Calculations with PBEsol in GPAW 26.7.0 are used to determine the pressure at which Si3Ge2SnC2 (Pm) attains a lattice parameter b of 2.9929 Å, to within 0.0080 Å. Runs are possible at no settings other than 0, 5, 10, 15 and 20 GPa, so the question can be answered only to within the spacing of this set.

The search opens with a run at 10 GPa, which gives 3.0327 Å. It is known that pressure usually shortens the lattice parameters. With the current value too high, this fixes the side on which the search must continue, and the run with 15 GPa returned 2.9955 Å. This lies within the tolerance, and the search ends here.